### Finding a target volume per atom among crystals that contain carbon

We search 13 crystals that contain carbon for a volume per atom of 18.42 Å³, within 0.50 Å³. Each candidate is calculated in turn with r2SCAN+rVV10 in the unnamed code. The known mean atomic mass of the candidates is as follows.

```
candidate    structure  mean atomic mass (u)
Pb3C                Pm                 158.4
In2Co6CN         Fm-3m                  60.9
NaCNO               Cm                  16.3
C4S3Br4            P-1                  42.2
Si5GeC4           P3m1                  26.1
H2SeC6S2Cl2        P-1                  22.2
SnGeSiC            R3m                  57.9
Si2Ge2PbC         P3m1                  70.1
SiGe3C2           P3m1                  45.0
V4C3O             Cmmm                  32.0
Ti3AlC           Pm-3m                  36.5
AgCNO               Cm                  37.5
SiSnC2           P-6m2                  42.7
```

The choice follows a trend seen in earlier results for crystals that contain carbon. Those with a higher mean atomic mass mostly have a larger volume per atom.

We start with Ti3AlC. The calculated volume per atom is 14.39 Å³.

The value falls short of the target. A higher mean atomic mass is called for. Si2Ge2PbC has 70.1 u and gives 18.69 Å³.

This crystal meets the target of 18.42 Å³. No more candidates need testing.